**Elastic constant C33 as a selection criterion for crystals of space group P6_3/mmc**

Among 13 crystals of space group P6_3/mmc we look for a crystal whose elastic constant C33 is 68.25 GPa to within 10.00 GPa. Each candidate is calculated separately with LDA, using SIESTA. Values of formation energy, known from earlier calculations, are as follows for each candidate.

| candidate | formation energy (eV/atom) |
|---|---|
| WMoN2 | −0.924 |
| Na3Sb | −0.484 |
| LiTaO2 | −2.849 |
| NaAuSe | −0.475 |
| CdSe | −0.454 |
| WS2 | −1.110 |
| ScInSe3 | −1.009 |
| LiSnPb | −0.151 |
| LiYO2 | −3.219 |
| NaTaO2 | −2.686 |
| InTe | −0.169 |
| BaInP | −0.622 |
| Na3P | −0.403 |

For crystals of space group P6_3/mmc, earlier results suggest that a higher formation energy usually comes with a lower elastic constant C33, so the choice follows that trend.

The calculation for NaTaO2, the first candidate, gives an elastic constant C33 of 287.99 GPa. The result is above the target. The next candidate should have a higher formation energy, and WS2 (formation energy −1.110 eV/atom) gives 82.56 GPa. From a linear estimate, the target corresponds to a formation energy of roughly −1.000 eV/atom. We therefore calculate ScInSe3, whose formation energy of −1.009 eV/atom is nearest to this, and obtain 131.72 GPa. With ScInSe3, the value went in the wrong direction. The formation energy evidently does not decide the result on its own, and the search goes on. Since the value exceeds the target, we turn to a crystal with a higher formation energy, BaInP (−0.622 eV/atom). Its result is 60.65 GPa. With a result this close to 68.25 GPa, this crystal is the one looked for, and the search is complete.